Sought: which of 8 crystals of space group R3m has a band gap of 3.52 eV, within 0.08 eV. The band gap is calculated with G0W0@PBE in ABINIT, one candidate at a time. The crystal structures had been relaxed with a different method, r2SCAN, before these calculations.

Each candidate's mean atomic mass is known from the start. The values are as follows.

```
candidate  mean atomic mass (u)
AgNO3                        34
KNbSe3                       74
AgAsO3                       46
BaTiO3                       47
KNbO3                        36
AgPO3                        37
BaCO3                        39
CaTiO3                       27
```

Previous results for crystals of space group R3m indicate that a higher mean atomic mass mostly comes with a smaller band gap. Candidates were chosen with this in mind.

The first candidate is AgAsO3, with a band gap of 2.18 eV. Below target, so the next candidate has a lower mean atomic mass: KNbO3 at 36 u, giving 3.64 eV. Linear estimate: a mean atomic mass of about 37 u. Nearest remaining candidate: AgPO3, at 37 u. Result: 3.48 eV. The crystal sought has been found.